The aim is to find the volume per atom at which the pressure of CdO (rock salt) reaches -3.6 GPa, within 0.5 GPa. Calculations with RPBE+D3(BJ) in VASP are used to answer this. Calculations are available only at the settings 12.191, 12.45, 12.71 and 13.229 Å³.

The search begins at 12.191 Å³, where the result is -2.2 GPa. It is established that a smaller volume means a higher pressure. Since the value so far is too high, the search moved to 12.71 Å³, where the calculation gave -6.7 GPa.

A straight line through the last two runs reaches the target at about 12.35 Å³. The nearest available setting is 12.45 Å³, which gives -3.7 GPa. The target is met at 12.45 Å³, where the calculation gives -3.7 GPa. This took three runs.

All of the runs described so far are collected in the following table in the order in which they were made.

| volume per atom (Å³) | pressure (GPa) |
|---|---|
| 12.191 | -2.2 |
| 12.71 | -6.7 |
| 12.45 | -3.7 |